Calculations with PET-OMAD-S (UPET) are used to find the pressure that brings the lattice parameter a of PtSi (Pnma) to 5.540 Å, within 0.007 Å. Calculations are available only at the following settings: 0, 4, 8 and 12 GPa.

The search starts at 12 GPa, giving 5.441 Å. The result so far is too low. Given that pressure usually shortens the lattice parameters, 8 GPa is chosen next and yields 5.496 Å. Taking the last two results as linear gives about 4.8 GPa for the target. The nearest available setting is 4 GPa, with 5.535 Å. The target of 5.540 Å is thus reached within tolerance after three runs.